The ionisation energy of CsTlI2 (P-3m1) as a function of thickness of a film with (10-10) faces, and where it meets the target

The question is at which thickness of a film with (10-10) faces the ionisation energy of CsTlI2 (P-3m1) reaches 5.537 eV, to within 0.001 eV. We answer it by calculation with PBE in Quantum ESPRESSO. It is worth stating the constraint explicitly: the only settings available for runs are 4.5, 9, 13.5 and 18 Å.

The first run, at 13.5 Å, gives 5.534 eV. The value is below the target. With a single point the direction is not yet known, so a second run follows at 9 Å. It gives 5.531 eV. That moved away from the target. The next run is on the other side, at 18 Å, and gives 5.537 eV. That meets the tolerance, and we can stop after three runs.